# Matching a target volume per atom in ZrTi3O8 (C222) through the share of Ti replaced by Hf

At what share of Ti replaced by Hf does ZrTi3O8 (C222) get a volume per atom of 13.1 Å³, within 0.1 Å³? Calculations with PBE in VASP answer that. Settings other than 0, 33.3, 66.7 and 100 % could not be run, so only those values are covered.

Starting at 0 %, the result is 12.4 Å³. With the first run at the end of the range already too low, the search could only move one way. Running 33.3 % gave 13.0 Å³. Close enough: the result is within tolerance, and two runs were needed in total.